### The pressure at which SnTe (Pnma) attains a prescribed lattice parameter c

The target is a lattice parameter c of 4.4346 Å for SnTe (Pnma), with a tolerance of 0.0100 Å. The pressure is varied between runs, each calculated with rev-vdW-DF2 in VASP 6.6.1. At settings other than 0, 1, 2, 3 and 4 GPa, no runs could be done.

The search begins at 0 GPa, where the result is 4.6401 Å. It is known that pressure usually shortens the lattice parameters. With the current value too high, the search therefore moves to 1 GPa, where the result is 4.5724 Å. Drawing a straight line through the two most recent results gives an estimate of about 3.0 GPa. At the nearest available setting, 3 GPa, the value is 4.4786 Å. A straight line fitted through the two latest points meets the target near 3.9 GPa. The closest setting available, 4 GPa, yields 4.4291 Å. This result is close enough to the target of 4.4346 Å, so the search stops here, after four runs in total.

All runs of this section are collected in the following table in chronological order.

| pressure (GPa) | c (Å) |
|---|---|
| 0 | 4.6401 |
| 1 | 4.5724 |
| 3 | 4.4786 |
| 4 | 4.4291 |